**Finding the biaxial strain in the (100) plane that gives BaTiO3 (P4mm) the wanted density**

In this exercise, the biaxial strain in the (100) plane is varied until the density of BaTiO3 (P4mm) lies within 0.010 g/cm³ of 6.158 g/cm³. The density is calculated with PBEsol in ABINIT 10.8.3. Keep in mind that calculations are possible at -1.5, -0.75, 0, +0.75 and +1.5 % only.

The first run, at 0 %, gives 6.102 g/cm³. So far the result is too low, and it is known that stretching a crystal usually lowers its density. The search therefore continues with -0.75 % and obtains 6.163 g/cm³. With this, the result is within the tolerance and we stop after two runs.